This section describes how I searched for the biaxial strain in the (0001) plane at which the mean nearest-neighbour distance of InCuTe2 (R3m) equals 2.6250 Å within 0.0020 Å, with calculations at the PET-OMAD-S level in UPET. Only -1.6, -0.8, 0, +0.8 and +1.6 % can be used as settings.

A first run at −0.8 % results in 2.6155 Å.
I found the value to be too low. As stretching a crystal usually moves its atoms apart, the next setting to try was 0 %, and it gave 2.6243 Å.
The value is within the tolerance, so the search was complete after two runs.